This search looks for the share of In replaced by Al that gives InN (wurtzite) a transverse speed of sound of 3.549 km/s, within 0.300 km/s. All runs use MACE-MPA-0 in MACE. Runs can only be done at the following settings: 0, 16.7, 66.7, 83.3 and 100 %.

The first run, at 83.3 %, gives 4.950 km/s. That is too high, and from one run we cannot tell which way to go, so the second run is at 16.7 %. It gives 3.052 km/s. With 16.7 % and 83.3 % on either side of the target, 66.7 % is the natural next step. It gives 4.397 km/s. No setting hits the target here. 16.7 % and 66.7 % sit next to each other and their results bracket 3.549 km/s, yet both miss the tolerance. The nearest one is 16.7 %, at 3.052 km/s, and interpolating linearly between them puts the target at roughly 35 %.